### Search over biaxial strain in the plane normal to [111] for a target pressure of MgO (rock salt)

Runs with PBEsol in the unnamed code were carried out on MgO (rock salt) to find the biaxial strain in the plane normal to [111] that gives a pressure of 2.8 GPa, within 0.4 GPa. For this question, results can be obtained at -1.03, +0.76, +2.47 and +2.61 % only.

A first run was made at +2.47 %, giving -5.8 GPa.

The value obtained so far is too low. Since stretching a crystal lowers the pressure in it, the next run is made with +0.76 %, which gives -1.9 GPa.

According to a straight line through the last two points, the target lies at about -1.30 %. A run at the nearest setting, -1.03 %, yielded 2.8 GPa.

The value is accepted, since it falls within the tolerance of the target. The search ends after three runs.